We search 16 films that contain magnesium for a surface energy of 0.919 J/m², within 0.100 J/m². One candidate is calculated at a time, with PBEsol in SIESTA 5.4.2. Earlier calculations give the mean nearest-neighbour distance of every candidate. The values are listed below.

\begin{tabular}{lrrr}
\hline
candidate & crystal structure & film & mean nearest-neighbour distance (Å) \\
\hline
MgCd2O3(10-10) & P-3m1 & 11.2 Å & 2.1529 \\
MgF2(100) & rutile & 4.6 Å & 1.9445 \\
LiMgSn(110) & half-Heusler & 9.0 Å & 2.7774 \\
Mg2ZnO3(10-10) & P-3m1 & 10.4 Å & 2.0031 \\
MgCdTe2(11-20) & R3m & 9.3 Å & 2.7779 \\
MgPd(110) & CsCl type & 4.5 Å & 2.6843 \\
MgZnO2(110) & P4/mmm & 10.5 Å & 2.1131 \\
CaMg2Bi2(0001) & P-3m1 & 7.6 Å & 2.9382 \\
Mg2GeSe3(11-20) & P-3m1 & 5.9 Å & 2.7091 \\
MgCdSe2(11-20) & P3m1 & 4.3 Å & 2.5549 \\
MgZn3O4(010) & Amm2 & 3.9 Å & 1.9188 \\
MgCu2O3(010) & Pmmn & 18.7 Å & 1.9602 \\
MgCdS2(11-20) & P3m1 & 6.2 Å & 2.4370 \\
MgTe2(110) & Pa-3 & 12.4 Å & 2.8348 \\
Ba2Mg(101) & I4/mcm & 11.2 Å & 3.5622 \\
MgNiTe4(001) & P2\_1/c & 6.7 Å & 2.6048 \\
\hline
\end{tabular}

For films that contain magnesium, earlier results link the two properties. Those with a larger mean nearest-neighbour distance mostly have a lower surface energy. The next candidate is chosen on this basis.

1. We start with Mg2ZnO3(10-10). It gives 3.004 J/m².
2. Too high. We pick a candidate with a larger mean nearest-neighbour distance, MgTe2(110) (2.8348 Å). The result is 0.577 J/m².
3. A straight line through the last two results points to a mean nearest-neighbour distance of about 2.7176 Å. So Mg2GeSe3(11-20), with 2.7091 Å, is next. This gives 0.857 J/m².

This crystal meets the target of 0.919 J/m². The search ends here.